Target: a density of 4.900 g/cm³ within 0.100 g/cm³, among 9 crystals that contain vanadium. Each candidate is calculated in turn with CHGNet 0.3.0 in the chgnet package. Each candidate's mean atomic mass is known beforehand and listed below.

| candidate | mean atomic mass (u) |
|---|---|
| V3Sn (P6_3/mmc) | 68 |
| VMn2Si (Heusler) | 47 |
| VNi3 (I4/mmm) | 57 |
| VIr2RuO8 (Cmm2) | 55 |
| TiV4Mo (F-43m) | 58 |
| HfNbV2O8 (P2) | 42 |
| VMnO3 (R3c) | 31 |
| VN (zinc blende) | 32 |
| TaNbV2O8 (P-1) | 42 |

Earlier results for crystals that contain vanadium show that a higher mean atomic mass mostly goes with a higher density. This guides the choice among the candidates.

For V3Sn, the first candidate, the density is 7.221 g/cm³.

Too high, hence a lower mean atomic mass. VMn2Si, at 47 u, gives 6.896 g/cm³.

This is too high, so a crystal with a lower mean atomic mass comes next: VMnO3, with 31 u. It gives 4.734 g/cm³.

By a straight line through the last two results, the target lies at a mean atomic mass of about 32 u. VN (32 u) is nearest and yields 4.840 g/cm³.

The value falls inside the tolerance, so the search stops with this crystal.